A band gap of 0.416 eV, within 0.100 eV, is the target for a search among 14 crystals that contain silver. Each candidate is calculated in turn with r2SCAN+D3(BJ) in VASP. All structures had previously been relaxed using PBE. The mean atomic mass is already known for each candidate and is listed below.

```json
[
  {"candidate": "CuAgCl2", "structure": "P4/mmm", "mean atomic mass (u)": 60.58},
  {"candidate": "Ag2CO3", "structure": "C2/c", "mean atomic mass (u)": 45.96},
  {"candidate": "AgSb3", "structure": "Cu3Au type", "mean atomic mass (u)": 118.29},
  {"candidate": "CuAg2Sn", "structure": "Pmm2", "mean atomic mass (u)": 99.50},
  {"candidate": "SrAg2Si2", "structure": "I4/mmm", "mean atomic mass (u)": 71.91},
  {"candidate": "Ag3Bi2SbS6", "structure": "P-3m1", "mean atomic mass (u)": 87.97},
  {"candidate": "CsAgF2", "structure": "R-3m", "mean atomic mass (u)": 69.69},
  {"candidate": "Na3Ag2F5", "structure": "Immm", "mean atomic mass (u)": 37.97},
  {"candidate": "CuAgF2", "structure": "P4/mmm", "mean atomic mass (u)": 52.35},
  {"candidate": "ZnAg2SiSe4", "structure": "P1", "mean atomic mass (u)": 78.14},
  {"candidate": "AgInTe2", "structure": "P-42_1m", "mean atomic mass (u)": 119.47},
  {"candidate": "Li4AgCl5", "structure": "R-3m", "mean atomic mass (u)": 31.29},
  {"candidate": "RbAg3O2", "structure": "P-3m1", "mean atomic mass (u)": 73.51},
  {"candidate": "AgAu4", "structure": "Immm", "mean atomic mass (u)": 179.15}
]
```

The choice is guided by earlier results for crystals that contain silver, in which a higher mean atomic mass mostly came with a smaller band gap.

The first candidate is Na3Ag2F5, with a calculated band gap of 1.461 eV. As the last value lies above the target, SrAg2Si2, with a higher mean atomic mass of 71.91 u, follows. It yields 0.000 eV. By linear estimate, the target corresponds to a mean atomic mass of about 62.25 u. The next candidate is therefore CuAgCl2, whose mean atomic mass is 60.58 u. It gives 0.487 eV. The target of 0.416 eV is met, so this is the crystal that was looked for.